The task is to determine the biaxial strain in the (110) plane that brings the maximum zone-centre phonon frequency without LO shift of SiGe (zinc blende) to 400.2 cm⁻¹, allowing a deviation of 1.0 cm⁻¹. Each run is a PBEsol calculation in VASP 6.6.1. Consider only -1.6, -0.8, 0, +0.8 and +1.6 %, since runs at any other setting are not possible here.

The run at 0 % returns 406.1 cm⁻¹. The value is above the target, and a single point gives no direction. We therefore try −1.6 %, which gives 420.2 cm⁻¹. A linear estimate based on the last two runs gives about +0.67 %. At +0.8 %, the nearest available setting, the result is 402.9 cm⁻¹. Right direction, too small a step. At +1.6 % the calculation gives 399.7 cm⁻¹. The value is accepted. In total, four runs were made. The exact value 400.2 cm⁻¹ corresponds, by interpolation between runs, to about +1.475 %.

The runs described above are listed below in the order in which they were made.

```
strain (%)	max. phonon at Γ, no LO shift (cm⁻¹)
0	406.1
-1.6	420.2
0.8	402.9
1.6	399.7
```